# Selecting among crystals that contain aluminium by their density

This page records a search among 12 crystals that contain aluminium for a density of 2.89 g/cm³ (tolerance 0.20 g/cm³). Each candidate was calculated individually with vdW-DF-cx as implemented in SIESTA. The table below lists the mean atomic mass of each candidate, which is already known.

| candidate | structure | mean atomic mass (u) |
|---|---|---|
| NbAl3 | I4/mmm | 43 |
| AlGa2Sb3 | Imm2 | 89 |
| AlF3 | ReO3 type | 21 |
| Sc5Al2P7 | C2/m | 35 |
| AlFeBi2O6 | C2/m | 60 |
| Al4Ni3 | C2/m | 41 |
| AlGa2Sb3 | I-4m2 | 89 |
| Al3Pt5 | Cmmm | 132 |
| La2AlInO6 | R-3 | 52 |
| Al2RhRu | P4/mmm | 64 |
| HfAl2Ru | F-43m | 83 |
| AlInO3 | R32 | 38 |

Earlier results for crystals that contain aluminium show that those with a higher mean atomic mass mostly have a higher density. This tendency guides the choice of the next candidate.

Starting with AlGa2Sb3 (Imm2), the result is 4.96 g/cm³. As the result exceeds the target, the search moves to a lower mean atomic mass. The next candidate, Al2RhRu (64 u), yields 8.01 g/cm³. With Al2RhRu, the result departed from the target despite the rule of thumb. Other factors besides the mean atomic mass evidently play a part, and the search goes on. To lower the result, a candidate with a lower mean atomic mass is needed. AlF3, at 21 u, gives 2.90 g/cm³. Since the value is within the tolerance, this crystal is identified as the one sought, and no further candidates need to be examined.